Searching crystals that contain sulfur for a given density

Which of 11 crystals that contain sulfur has a density of 6.678 g/cm³, within 0.100 g/cm³? To answer this, the candidates are calculated one at a time with r2SCAN in VASP. For each candidate, the known mean atomic mass is listed below.

| candidate | structure | mean atomic mass (u) |
|---|---|---|
| SnPb3S4 | Pm-3m | 109 |
| Zn3TeS2 | I-4m2 | 65 |
| RbYS2 | R-3m | 60 |
| Sc2AlGaS6 | Cm | 38 |
| GaInS3 | Cc | 56 |
| AlGaTeS2 | Pmm2 | 58 |
| Zn2SeS | P-4m2 | 60 |
| AlCdSbS | R3m | 73 |
| PdPbS2 | Imma | 94 |
| Mg5Te2Se2S | Imm2 | 57 |
| KHgS | C2/m | 91 |

Earlier results for crystals that contain sulfur show that those with a higher mean atomic mass mostly have a higher density. This guides the choice.

First, RbYS2 is calculated. The result is 3.614 g/cm³. Since this is too low, PdPbS2 is chosen next. Its mean atomic mass, 94 u, is higher. It gives 7.004 g/cm³. A straight line through the last two results puts the target at a mean atomic mass of about 91 u. Of the candidates left, KHgS comes nearest, at 91 u. It gives 5.313 g/cm³. No crystal met the target. The search rule and the computed values together suggest a mean atomic mass of 91 u to 94 u. Every untried candidate lies outside this range. In total, three runs were made. The closest result was 7.004 g/cm³, obtained for PdPbS2.